### Search for the biaxial strain in the (0001) plane that yields a specified mean nearest-neighbour distance in SiGe6Sn3 (R3m)

Calculations with GFN1-xTB, performed in tblite, are used to find the biaxial strain in the (0001) plane that brings the mean nearest-neighbour distance of SiGe6Sn3 (R3m) to 2.512 Å within 0.001 Å. Only the settings -1, -0.5, 0, +0.5 and +1 % could be sampled in the runs.

A first run at 0 % gives 2.519 Å. Because stretching a crystal usually moves its atoms apart, and the current value is too high, the search was moved to -0.5 %. There, 2.515 Å was obtained. The straight line through the two latest values crosses the target at roughly -0.88 %. Accordingly, -1 % is chosen as the nearest available setting, and 2.512 Å is obtained. This result meets the target within the tolerance. The search was accordingly concluded, three runs having been made in all.